## Looking among crystals that contain aluminium for a set formation energy

Of 9 crystals that contain aluminium, one is sought whose formation energy is −0.58 eV/atom, within 0.02 eV/atom. Runs use r2SCAN in the unnamed code, one candidate after another. Below are the candidates and their already known mean atomic mass.

| candidate | structure | mean atomic mass (u) |
|---|---|---|
| AlGaIn2N4 | I-4 | 47.80 |
| Al2GaSbAs2 | P3m1 | 65.88 |
| Al2Ga2CoAu | R-3m | 74.89 |
| Al3NiIrRu | P4mm | 72.15 |
| AlSbAs2 | P-4m2 | 74.65 |
| Al2GaIn3N6 | C2/m | 46.02 |
| Al4Sb3As | P-43m | 68.52 |
| Al2Ga2GeO8 | C2/m | 30.31 |
| AlCuRh2 | P4/mmm | 74.09 |

Earlier results for crystals that contain aluminium show that those with a higher mean atomic mass mostly have a higher formation energy. This guides the choice here, though the rule is drawn from crystals that contain aluminium only.

The search starts with Al3NiIrRu, whose formation energy comes out at −0.85 eV/atom. Too low. The next candidate should have a higher mean atomic mass, so Al2Ga2CoAu (74.89 u) is tried. It gives −0.28 eV/atom. Joining the last two points with a straight line gives a mean atomic mass near 73.45 u. AlCuRh2, with 74.09 u, is nearest among the rest and gives −0.57 eV/atom. That result meets the target of −0.58 eV/atom, and the search stops after three runs.